**Setting the mean nearest-neighbour distance of Ca2Mg2ScHfGe4 (Amm2) by adjustment of the biaxial strain in the (001) plane**

For Ca2Mg2ScHfGe4 (Amm2), the aim is a mean nearest-neighbour distance of 2.718 Å, within 0.001 Å, and the quantity to be varied is the biaxial strain in the (001) plane. The calculations were carried out at the PET-MAD-S 1.6 level in UPET 0.3.1. Calculations are, however, available only at -1.6, -0.8, 0, +0.8 and +1.6 %, so the answer must be drawn from these settings alone.

A first calculation at 0 % produces 2.723 Å. -1.6 % is the setting taken next. The reasoning is straightforward: the value is at present too high, and stretching a crystal usually moves its atoms apart. At -1.6 % the calculation gives 2.711 Å. Taking the last two results to lie on a straight line gives an estimate of about -0.67 %, and the run is made at the nearest available setting, -0.8 %. It gives 2.718 Å. This falls within the tolerance, and the search concludes after three runs.